Calculations with revPBE in SIESTA are run on one candidate at a time to find which of 11 crystals that contain oxygen has a band gap of 0.628 eV, within 0.100 eV. Earlier calculations supply the formation energy of the candidates, and the table below gathers these values.

```
candidate  structure  formation energy (eV/atom)
HfWO5           I4mm                      -2.490
Ca2ZrSnO6     P4/mmm                      -2.479
TiO2            Pbcn                      -2.961
TiO2          P3_121                      -3.041
LuTa2AlO8         P2                      -2.912
TiWO5           I4mm                      -2.312
HfSnPb2O6      Fm-3m                      -1.823
TiO2            C2/m                      -2.969
Ba2ZrTiO6      Fm-3m                      -3.179
Li2NbBiO6         R3                      -1.725
Mn4ZnO8         C2/m                      -1.656
```

Earlier results for crystals that contain oxygen show that those with a higher formation energy mostly have a smaller band gap, and this guided the choice of candidates. Calculating Ba2ZrTiO6 first yields a band gap of 2.230 eV. Since the value lies above the target, the search moves to a higher formation energy and takes TiWO5 (-2.312 eV/atom), which yields 0.668 eV. This crystal is the one that was looked for, and the search stopped here.